## Screening crystals of space group P6_422 by their formation energy

Here we search 10 crystals of space group P6_422 for one whose formation energy comes to −1.61 eV/atom within 0.05 eV/atom. Calculations with PBEsol in VASP are run for one candidate at a time.

The table below gives the known mean atomic mass of each candidate.

```
candidate	mean atomic mass (u)
TaAl2	78.3
ZnTe	96.5
NbSi2	49.7
VSi2	35.7
WSi2	80.0
WSn2	140.4
VSn2	96.1
TaRu2	127.7
GeO2	34.9
SnO2	50.2
```

Our choice was guided by earlier results for crystals of space group P6_422, which show that those with a higher mean atomic mass mostly also have a higher formation energy. We start with TaRu2. Its formation energy is −0.01 eV/atom. The result is above the target. Following the rule of thumb, we turn to a lower mean atomic mass and try GeO2 (34.9 u), which gives −1.63 eV/atom. This is the crystal we were looking for, so the search ends here after two runs.